Which pressure gives KLaHf2O6 (Amm2) a minimum direct gap of 3.67 eV? A result within 0.01 eV counts as a hit. Runs are made with PBEsol in VASP 6.6.1. Settings in between cannot be run. The allowed settings are 0, 2.5, 5 and 7.5 GPa.

We begin with 0 GPa. This gives 3.71 eV.

The first run used the setting at one end of the range, and its result was too high. Only settings on one side of it are left. The next run uses 2.5 GPa. It gives 3.67 eV.

The result agrees with 3.67 eV within the tolerance. The search ends after two runs.